Searching crystals that contain scandium for a crystal with the effective electron mass I need

The search covers 8 crystals that contain scandium, looking for an effective electron mass of 1.005 mₑ within 0.030 mₑ, and each candidate is calculated individually with PBEsol in VASP 6.6.1.

The candidates and their minimum direct gaps, as obtained in earlier calculations, are as follows:

```
candidate    structure  minimum direct gap (eV)
KScSn2O6          Pmm2                     1.59
ScInC3N6           R3c                     2.70
ScAl2InS6           R3                     2.08
MgScGa3CdO8        R3m                     2.40
Sc2O3            P-3m1                     3.87
YSc2Al2N5         R-3m                     1.32
ScGaO3             R3m                     2.06
ScAlIn2N4         Cmmm                     1.06
```

For crystals that contain scandium, earlier results show that the effective electron mass is mostly larger where the minimum direct gap is larger, so the search follows that trend.

The search begins with ScAlIn2N4, for which the effective electron mass is 0.160 mₑ. The value falls short, so the next choice is ScInC3N6, whose minimum direct gap of 2.70 eV is larger. Its result is 1.014 mₑ. Since this meets the target value 1.005 mₑ, the search is finished.